Adjustment of the mean nearest-neighbour distance of Ni2AgSn (Heusler) by variation of biaxial strain in the (110) plane

At which biaxial strain in the (110) plane does Ni2AgSn (Heusler) attain a mean nearest-neighbour distance of 2.660 Å, within 0.002 Å? The question was addressed by a series of PET-OMat-S calculations in UPET. Of all conceivable settings, runs are possible only at 0, +1.2, +2.4 and +3.6 %.

Starting at 0 % gave 2.673 Å. A value that was too high was obtained with the first run, which used an extreme setting. Settings on one side only are left to be tried. +2.4 % was run next and yielded 2.648 Å. A straight line through the last two runs reaches the target at about +1.2 %. The nearest available setting, +1.2 %, gave 2.661 Å. The required value of 2.660 Å is reproduced within the tolerance. No further settings were tried.